Target: a shear modulus of 12.49 GPa, within 0.60 GPa, among 12 crystals that contain selenium. Each candidate is calculated in turn using PET-OMAD-S in UPET.

Below is the volume per atom of each candidate, taken from earlier calculations.

```
candidate    structure  volume per atom (Å³)
Be3CdSe3S          R3m                  18.7
Lu4Se3S          Pm-3m                  21.0
Cd3SeS2           Imm2                  25.8
MgAl2Se2S2      I4_1md                  20.3
AgSbTeSe           R3m                  24.8
Sn6Te2Se3S          Pm                  27.3
SnPb3Te2Se2       C2/m                  30.3
AlCuSe2          I-42d                  21.3
CdHgTeSe          P3m1                  31.4
ZnAlInSe4          I-4                  24.8
Mg5Te3Se2          R3m                  30.3
CaAl2Se4           I-4                  25.3
```

Among crystals that contain selenium, a larger volume per atom has mostly gone with a lower shear modulus in earlier results. The choice follows this. The first candidate is ZnAlInSe4, with a shear modulus of 21.32 GPa. Too high, so the search moves to a larger volume per atom and takes SnPb3Te2Se2, with 30.3 Å³. The result is 22.43 GPa. The rule of thumb fails for SnPb3Te2Se2, whose result lies further from the target. The volume per atom is not the only factor. The search goes on. As the value is above the target, CdHgTeSe is chosen next for its larger volume per atom of 31.4 Å³. It yields 12.58 GPa. Close enough to 12.49 GPa, so this crystal is the one looked for.